## Screening crystals of space group C2/m that contain oxygen by band gap

The question now is which of 9 crystals of space group C2/m that contain oxygen has a band gap of 1.36 eV, to within 0.10 eV. I calculate the band gap with LDA in CP2K, one candidate at a time. For every candidate the mean atomic mass is known in advance, as the following table shows.

| candidate | mean atomic mass (u) |
|---|---|
| AlGa2Cu3O6 | 37.76 |
| Ge3PbO8 | 46.09 |
| MgSb2O6 | 40.42 |
| MgP2O6 | 20.25 |
| Bi4SbIO4 | 114.86 |
| Pb2OF2 | 93.68 |
| Bi4INO4 | 104.08 |
| Na2CaSnO4 | 33.60 |
| MgAs2O6 | 30.02 |

Within crystals of space group C2/m that contain oxygen, earlier results point to a trend: the mean atomic mass and the band gap mostly move in opposite directions. I choose the next candidate with this in mind.

Starting with Na2CaSnO4, I get 2.11 eV.

The result is too high. The next candidate should have a higher mean atomic mass, so I take Ge3PbO8, with 46.09 u, and obtain 0.76 eV.

A linear estimate from the last two runs gives a mean atomic mass of about 40.54 u. The closest candidate still available is MgSb2O6, at 40.42 u, and it comes out at 0.99 eV.

Too low, then. I move to AlGa2Cu3O6, whose mean atomic mass is lower at 37.76 u, and get 1.30 eV.

This is near enough to 1.36 eV, and I take this crystal as the one sought.